The question is at which strain along [010] under uniaxial stress the volume per atom of Y3Sc3FeSb2 (Amm2) reaches 23.67 Å³, within 0.02 Å³. Calculations with PBEsol in VASP answer it. The set of accessible settings is limited to -1, 0, +1 and +2 %.

A first run at 0 % gives 23.46 Å³. The current value is too low. It is known that stretching a crystal usually gives it more volume. The next setting is chosen on that basis. The run uses +2 %. It gives 23.66 Å³. The condition is fulfilled. No further runs are needed.